## Finding the pressure that gives MnFeH2O4 (Pmc2_1) the wanted density

I am searching for the pressure that brings the density of MnFeH2O4 (Pmc2_1) to 4.37 g/cm³, within 0.01 g/cm³. Each run is a SevenNet-0 calculation in SevenNet. For this, I am restricted to runs at 0, 2, 4 and 6 GPa.

I started at 0 GPa and got 4.15 g/cm³. The current value is too low, and pressure raises the density. That points me to 4 GPa, which came out at 4.30 g/cm³.

By a straight line through the last two results, the target lies at about 5.9 GPa. I ran the nearest setting, 6 GPa, and got 4.37 g/cm³. That matches 4.37 g/cm³ within tolerance. Done.